Choosing the biaxial strain in the (0001) plane that gives MoSe2 (P6_3/mmc) a target volume per atom

The volume per atom of MoSe2 (P6_3/mmc) is to be brought to 18.8 Å³, within 0.1 Å³, by choosing the biaxial strain in the (0001) plane. Calculations use PBE+D3(BJ) in GPAW. Only the settings -3, -1.5, 0, +1.5 and +3 % are available for calculation.

At 0 %, the first run yields 19.7 Å³. The search has so far given a value that is too high. We used the fact that stretching a crystal usually gives it more volume to choose the next setting. That setting is −3 %. The result is 18.8 Å³. This result matches the target of 18.8 Å³ within the tolerance. The search ends here, after two runs.